Which of 14 crystals that contain aluminium has an effective electron mass of 0.13 mₑ, within 0.02 mₑ? To answer this, the effective electron mass of one candidate after another is calculated with RPBE in SIESTA. The geometries of the crystals come from an earlier relaxation with PBE. Previous calculations supply the band gap of all candidates, as shown in the table below.

```
candidate    structure  band gap (eV)
Al2Ga5N7          R-3m          1.086
La2TaAlO7         Cmmm          0.694
Y2Al3BN6          P3m1          1.232
Al2GaInO6           Cm          2.339
Al2In5N7          R-3m          0.652
Al2Ga4As3P3       P3m1          0.984
Al3GaIn2N6        P31m          1.571
SrZrAl2O6         Imm2          3.481
Al2GaIn3N6        P3m1          0.527
La2LuAlO6       P4/mmm          1.389
Al2B2PN3            Cm          1.756
ScAl2GaO6           R3          4.243
YSc4Al2InN8         Cm          2.280
Al2AsP              Pm          1.407
```

Previous work on crystals that contain aluminium indicates that a larger band gap usually accompanies a larger effective electron mass. This relation helps decide which candidate to try next.

The search starts with Al2AsP. Its calculated effective electron mass is 0.32 mₑ. To bring the value down toward the target, we move to a smaller band gap with La2TaAlO7, whose band gap is 0.694 eV. Its result is 0.29 mₑ. The result lies above the target, so the next choice is Al2GaIn3N6, with a smaller band gap of 0.527 eV. This gives 0.11 mₑ. The result falls within the tolerance, so this crystal is the one sought, found after three runs.